# Finding the pressure that gives SiGeO4 (Fmmm) a chosen volume per atom

The question here is which pressure brings the volume per atom of SiGeO4 (Fmmm) to 17.26 Å³ within 0.10 Å³. It is answered with rigid-ion Morse calculations in LAMMPS 22 Jul 2025. At settings other than 0, 4, 8, 12 and 16 GPa, no runs could be done.

Starting at 0 GPa gives a value of 19.58 Å³. Up to this point the value was too high. It is known that pressure lowers the volume per atom, so the search moved to 8 GPa and obtained 18.34 Å³. From a straight line through the last two runs, the target should be reached near 15.0 GPa. The run at 16 GPa, the nearest available setting, gives 17.32 Å³. This meets the target within the tolerance, which ended the search.